Finding a target maximum gap near the Fermi level among point defects in crystals that contain phosphorus

Our goal is a maximum gap near the Fermi level of 0.48 eV, within 0.06 eV, among 9 point defects in crystals that contain phosphorus. We compute the maximum gap near the Fermi level of one candidate after another with PBE+D3(BJ) in GPAW 26.7.0.

Previous calculations supply the change in volume per atom for all candidates, which the table shows.

\begin{tabular}{lrrr}
\hline
candidate & crystal structure & defect & change in volume (\%) \\
\hline
AlPS4 & P-42c & Sn-doped, cell of 24 atoms & 2.0 \\
AlGa3P4 & P-4m2 & As-doped, cell of 32 atoms & 0.7 \\
GeP & C2/m & Si-doped, cell of 36 atoms & -0.4 \\
GaAlP2 & R3m & As-doped, +4.5\% biaxial strain in the (0001) plane, cell of 28 atoms & 0.4 \\
AlP & wurtzite & Se-doped, cell of 36 atoms & 0.6 \\
TiPI & P3m1 & Si-doped, cell of 27 atoms & -1.3 \\
BPS4 & I222 & 16.7\% Ge & 0.5 \\
SiPBr & Ima2 & Te-doped, cell of 30 atoms & -0.7 \\
AlInAsP & Pmm2 & 25\% S & -0.5 \\
\hline
\end{tabular}

For point defects in crystals that contain phosphorus, earlier results link a larger change in volume per atom to a larger maximum gap near the Fermi level in most cases. We let this steer the search.

First we calculate Se-doped AlP, which gives a maximum gap near the Fermi level of 1.95 eV.

We need a lower value, so we choose Si-doped TiPI, with a smaller change in volume per atom of -1.3 %. Its result is 0.52 eV.

Si-doped TiPI meets the target with 0.52 eV, after two runs.